Selection of a crystal from crystals of three elements by its Young's modulus

A crystal with a Young's modulus of 328 GPa, to within 10 GPa, is to be found among 12 crystals of three elements. Each candidate is calculated in turn with PET-MAD-S 1.6 in UPET 0.3.1. Values of the volume per atom from earlier calculations are given below for all candidates.

| candidate | structure | volume per atom (Å³) |
|---|---|---|
| AlWC2 | P3m1 | 12.538 |
| SrCaPt10 | P6/mmm | 18.395 |
| PdPtSi | Amm2 | 14.401 |
| RuWC | R3m | 11.588 |
| Ga4As3P | P-43m | 22.161 |
| ZrHfRe4 | P6_3mc | 17.242 |
| LiGaF4 | P-43m | 12.309 |
| HfWN2 | Ama2 | 10.855 |
| Sc2VN3 | P-3m1 | 10.188 |
| SrLiN | P4_2/mmc | 18.031 |
| Sc4GaN5 | C2/m | 10.948 |
| Ti3VSi8 | Amm2 | 13.735 |

Earlier results for crystals of three elements show that those with a larger volume per atom mostly have a lower Young's modulus. This was used to guide the choice of candidates.

For the first candidate, Sc2VN3, a value of 412 GPa is found. Since the value is too high, a candidate with a larger volume per atom is chosen. LiGaF4 (12.309 Å³) gives 57 GPa. A straight line through the last two results puts the target at a volume per atom of about 10.690 Å³. Of the remaining candidates, HfWN2 comes closest (10.855 Å³), and it gives 527 GPa. A straight line through the last two results puts the target at a volume per atom of about 11.471 Å³. Of the remaining candidates, RuWC comes closest with 11.588 Å³, and it gives 332 GPa. The target of 328 GPa is matched within the tolerance by this crystal, and the search was closed after four runs.